The question is at which strain along [001] under uniaxial stress the volume per atom of BN (zinc blende) reaches 6.099 Å³, within 0.007 Å³. Calculations with PBE in VASP provide the answer. Only the settings 0, +1.2, +2.4 and +3.6 % can be examined, as the runs are restricted to these values.

A first run at 0 % produces 5.954 Å³. Because stretching a crystal usually gives it more volume, a result that is too low points to the side of the range where +1.2 % lies, and the run at that setting gave 6.000 Å³.

The straight line connecting the two latest results crosses the target at about +3.8 %, and the nearest available choice, +3.6 %, gives 6.099 Å³. That result falls within the tolerance, which brought the search to an end.